Setting the minimum direct gap of BaSeO4 (F-43m) by varying the pressure

The aim is the pressure at which BaSeO4 (F-43m) has a minimum direct gap of 3.52 eV, to within 0.01 eV. Calculations use WC in SIESTA. The crystal structures were relaxed beforehand with PBEsol. Runs are restricted to 0, 2.5, 5, 7.5 and 10 GPa, and the search is confined to these settings.

At 0 GPa, the first calculation gives 3.36 eV.
The opening run, at the extreme setting, gave a value below the target. That leaves settings on a single side, and 5 GPa came next, with a result of 3.44 eV.
Drawing a straight line through the last two results puts the target near 10.0 GPa. The run at 10 GPa, the nearest setting, gives 3.53 eV.
That result is within the tolerance, and the search stops after three runs.

All runs are collected in the following table in the order they were carried out.

```
pressure (GPa)  minimum direct gap (eV)
0                                  3.36
5                                  3.44
10                                 3.53
```